# Finding the right shear modulus among crystals of space group Cm

Which of these 10 crystals of space group Cm has a shear modulus of 58.72 GPa, give or take 2.00 GPa? We work through them one by one with SevenNet-l3i5 runs in SevenNet. The table below gives the volume per atom of each candidate, taken from earlier calculations.

| candidate | volume per atom (Å³) |
|---|---|
| LaTi2SbO6 | 12.97 |
| BaPbSO5 | 17.82 |
| Cd6Te3Se2S | 32.36 |
| MgZn4HgO6 | 13.29 |
| Sc3Zn2GaO8 | 12.12 |
| Ta2Nb4S15 | 23.28 |
| Al2Ga2InAs5 | 24.86 |
| GdAlGa2O6 | 12.32 |
| LuZrAu3Pt | 19.47 |
| Al2GaBAs4 | 21.09 |

For crystals of space group Cm, past results show volume per atom and shear modulus mostly moving in opposite directions: a larger volume per atom, a lower shear modulus. That steers the search.

Run 1 is LaTi2SbO6, and the shear modulus comes out as 47.27 GPa. Too low, so we chose Sc3Zn2GaO8, with a smaller volume per atom of 12.12 Å³. It gives 58.25 GPa. This is the crystal we were looking for, found after two runs.